The aim of this search is the biaxial strain in the (001) plane that brings the in-plane stress of InP (zinc blende) to -0.8 GPa within 0.1 GPa. All runs use PBE in GPAW. I have set up calculations at -1, -0.5, +0.5 and +1 % only. Settings between these values are not possible.

At +0.5 % I get 0.4 GPa. The value so far was too high. Since more stretching needs more tensile stress, I moved to -0.5 %, on the side this points to, and obtained -0.4 GPa.

The linear estimate from the last two runs is about -1.00 %. At -1 %, the nearest setting I can use, the result is -0.9 GPa. That is close enough to the target of -0.8 GPa, and the search ends here.